## Adjusting pressure to reach a target lattice parameter c in SnO2 (rutile)

The aim is to find the pressure at which the lattice parameter c of SnO2 (rutile) reaches 3.1377 Å, within 0.0020 Å, using rigid-ion Morse calculations in LAMMPS. At present, the calculations can be carried out at 0, 4, 8 and 12 GPa only.

The first run, at 0 GPa, gives 3.1686 Å. So far the result is too high. It is known that pressure usually shortens the lattice parameters. Following this, the search moves to 4 GPa and obtains 3.1526 Å. Following a linear estimate from the last two results, the target lies near 7.7 GPa, so the next run is at 8 GPa. It gives 3.1376 Å. After three runs, 8 GPa gives 3.1376 Å, which is close enough to 3.1377 Å.